For TiCo3 (Cu3Au type), the biaxial strain in the (110) plane is varied until the calculated in-plane stress equals −11.5 GPa within 1.0 GPa. All runs use MEAM in LAMMPS. Only the following settings can be evaluated: -3, -1.5, +1.5 and +3 %.

The first run, at +1.5 %, gives 5.1 GPa. At this stage the result is too high. It is known that more stretching needs more tensile stress. The search therefore moves to −1.5 %, where the value is −5.5 GPa. Drawing a straight line through the two most recent results gives an estimate of about −3.2 %. At −3 %, the nearest setting available, the value is −11.3 GPa. The result agrees with the target of −11.5 GPa within the tolerance, so no further runs are needed.